The task was to find the biaxial strain in the (0001) plane at which the strain normal to the plane of Si3Ge2C5 (P3m1) reached -1.0 %, within 0.1 %. This was determined with GFN1-xTB calculations in tblite 0.8.0. The available runs covered -3, -1.5, +1.5 and +3 %, and nothing in between or beyond.

At -3 %, the initial run yielded 1.3 %. It was known that a crystal that is stretched in a plane usually gets thinner across it. As the current value was too high, the search moved to -1.5 %, which gave 0.6 %.

By linear estimate from the two latest runs, the target lay near +1.9 %. The next run used +1.5 % and gave -0.6 %. A linear estimate from the last two results put the target at about +2.5 %. The run was made at +3 %, the closest setting, and gave -1.1 %. The tolerance was met, and the search ended here.